This search goes through 15 crystals that contain niobium until one reaches a formation energy of -3.188 eV/atom within 0.100 eV/atom. Calculations use r2SCAN in the unnamed plane-wave code, one candidate at a time. The mean atomic mass is available for each candidate beforehand:

```
candidate                  mean atomic mass (u)
NbAsSe4 (Cmmm)                            80.62
Nb3Mo (Fm-3m)                             93.67
Ta2NbCo2Cu (I4/mmm)                      106.04
TaNbO5 (P2_1/m)                           50.55
NbVC (P3m1)                               51.95
TiTaNbCN2 (P1)                            60.29
NbSi5C6 (P3m1)                            25.45
Ti3NbO8 (P2/m)                            30.37
Nb2CoSi2 (Immm)                           60.18
NbPbO3 (cubic perovskite)                 69.62
Ta3Nb (P4/mmm)                           158.94
Sr2ScNbO6 (Fm-3m)                         40.91
TaNbO5 (Pmc2_1)                           50.55
NbAgS3 (R-3)                              59.39
TiTaNbN3 (I4mm)                           60.62
```

The choice of candidate follows a trend seen in earlier results for crystals that contain niobium: a higher mean atomic mass mostly comes with a higher formation energy.

First, TiTaNbCN2 is calculated, giving a formation energy of -1.037 eV/atom. That is too high, so a crystal with a lower mean atomic mass comes next: Ti3NbO8, with a mean atomic mass of 30.37 u. It gives -3.186 eV/atom. The search therefore ends here, with this crystal as the one sought.